The question was which of 11 crystals that contain zirconium has a formation energy of -0.75 eV/atom, within 0.07 eV/atom. We calculated the formation energy for one candidate at a time with optB86b-vdW in VASP.

Values of mean nearest-neighbour distance for all candidates were available from earlier calculations:

| candidate | structure | mean nearest-neighbour distance (Å) |
|---|---|---|
| Zr4CN3 | C2/m | 2.29 |
| ZrN | NiAs type | 2.29 |
| ZrHfSi4 | F222 | 2.65 |
| ZrTiSn2S8 | C2/m | 2.50 |
| Zr3HfSi2Ge2 | Pm | 2.65 |
| ZrSeS | P3m1 | 2.63 |
| ZrTe | zinc blende | 2.80 |
| ZrGe | rock salt | 2.73 |
| Zr3Mo3C2N4 | P3m1 | 2.23 |
| ZrVW | Imma | 2.78 |
| LaZrN2 | R-3m | 2.37 |

Earlier results had shown that, for crystals that contain zirconium, the mean nearest-neighbour distance and formation energy mostly rise together, a larger mean nearest-neighbour distance going with a higher formation energy. This informed the choice.

A first calculation for ZrSeS gave -1.54 eV/atom. The value was below the target. We moved to a larger mean nearest-neighbour distance and took ZrTe (2.80 Å), which gave -0.02 eV/atom. A linear estimate gave about 2.72 Å for the mean nearest-neighbour distance. The closest candidate left was ZrGe, with 2.73 Å, and it came out at -0.79 eV/atom. That matched the target of -0.75 eV/atom, and no further crystals were checked.